At which strain along [100] under uniaxial stress does the mean nearest-neighbour distance of BaSrGa8 (C2/m) come to 2.7905 Å, within 0.0020 Å? The question is addressed by calculations with PBE, carried out in GPAW. Because the runs were restricted to -2, -1, 0, +1 and +2 %, intermediate settings are not considered here.

A first calculation is made at 0 % and gives 2.7995 Å. It is known that stretching a crystal usually moves its atoms apart. With the current value too high, the search therefore continues at -2 %, where the result is 2.7736 Å.

A linear estimate based on the last two results gives about -0.7 %. At -1 %, the nearest available setting, the value is 2.7895 Å. With this value inside the tolerance, no further runs are needed.